At which shear strain ε_xy does the energy above the undeformed crystal of Li2S (antifluorite) come to 2.6 meV/atom, within 0.1 meV/atom? Calculations with PBE in the unnamed plane-wave code answer the question. For this question, the data set offers runs at +0.29, +0.57, +0.86, +1.14, +1.43, +1.71 and +2 % and nowhere else.

At +0.86 %, the first calculation yields 0.5 meV/atom.

So far the result is too low. Because the energy rises as the crystal is deformed further, the next run uses +1.14 % and obtains 0.8 meV/atom.

We keep the direction and extend the step to +1.43 %, which returns 1.3 meV/atom.

The last step goes the right way but not far enough, so the next run moves on to +2 %. It gives 2.6 meV/atom.

The target, 2.6 meV/atom, is reached within the tolerance, and the search stops.

The table below lists every run described above, in the order we made them.

| strain (%) | energy above the undeformed crystal (meV/atom) |
|---|---|
| 0.86 | 0.5 |
| 1.14 | 0.8 |
| 1.43 | 1.3 |
| 2 | 2.6 |